Screening crystals that contain sulfur by minimum direct gap

This memo tracks a search through 11 crystals that contain sulfur for a minimum direct gap of 1.829 eV, within 0.060 eV. Each candidate is run separately with PBE in VASP 6.6.1.

Each candidate's mean atomic mass is known beforehand and is listed here.

| candidate | structure | mean atomic mass (u) |
|---|---|---|
| CsLiS | P6_3/mmc | 57.30 |
| Cu2BiSbS4 | P2_1/m | 73.26 |
| K3PS4 | I-42m | 34.56 |
| CaZn2HgS4 | P3m1 | 62.46 |
| Ru2Sb2TeS | P2_1 | 100.89 |
| Mg5ZnS6 | Cmmm | 31.61 |
| Cd4HgS5 | R3m | 81.05 |
| NaTaS3 | R3c | 60.02 |
| Na2Bi2TeS3 | Cm | 85.97 |
| Mg2Cd3S5 | R3m | 54.61 |
| Zn5Se3S2 | I-4m2 | 62.79 |

Earlier results for crystals that contain sulfur show that a higher mean atomic mass mostly goes with a smaller minimum direct gap. We use that to guide the choice.

The first candidate is CaZn2HgS4, and its minimum direct gap comes out at 0.986 eV.

That is too low, so we move to a crystal with a lower mean atomic mass: K3PS4, at 34.56 u. It gives 2.641 eV.

The straight line through the two most recent results hits the target at about 48.25 u in mean atomic mass. Nearest remaining is Mg2Cd3S5, at 54.61 u, giving 1.611 eV.

Closing note on this search. The results so far, read together with the guiding rule, put the mean atomic mass of the wanted crystal between 34.56 u and 54.61 u. Among the candidates not yet tried, none has a mean atomic mass in that range. Nearest so far: 1.611 eV, for Mg2Cd3S5.